I sought, among 11 crystals that contain oxygen, a crystal with a band gap of 2.298 eV within 0.100 eV. The band gap was computed with PBEsol in ABINIT 10.8.3, one candidate at a time.

For each candidate I already have the mean nearest-neighbour distance from previous calculations, which the following table lists.

| candidate | structure | mean nearest-neighbour distance (Å) |
|---|---|---|
| SrCO3 | R-3c | 1.53 |
| SrMgHfTiO6 | F-43m | 2.11 |
| Mg2GeSnO6 | R3 | 1.95 |
| Zn2SnO4 | Imma | 2.01 |
| Ba3HfPb2O9 | P4/mmm | 2.28 |
| CaSnO3 | cubic perovskite | 2.18 |
| FeO | rock salt | 2.12 |
| BaNaZrBiO6 | F-43m | 2.24 |
| Ca2SO | Pmma | 2.53 |
| BaCaTi2O6 | Fm-3m | 2.12 |
| ScInO3 | P6_3/mmc | 2.08 |

Earlier results for crystals that contain oxygen show that those with a larger mean nearest-neighbour distance mostly have a smaller band gap. I use this to guide the choice of the next candidate. A first calculation, for CaSnO3, gives 1.639 eV. The result is below the target. Moving to a smaller mean nearest-neighbour distance, I took ScInO3, at 2.08 Å, which gives 2.341 eV. That matches the target of 2.298 eV, and the search among the crystals is complete.